The goal here is to find the biaxial strain in the (0001) plane at which Si2Ge (P-3m1) has an in-plane stress of 4.3 GPa, within 0.4 GPa. We answer this with LDA, using CP2K. Calculations are available at -2, -1, +1 and +2 % and at no other settings.

As a starting point, we take -2 %. The result is -4.6 GPa. At this point the value is too low. It is known that more stretching needs more tensile stress, so the search moves to +1 %. The result there is 2.1 GPa. The last two runs define a straight line, which crosses the target at about +2.0 %. At +2 %, the nearest available setting, the result is 4.0 GPa. Since this is close enough to 4.3 GPa, the search is complete.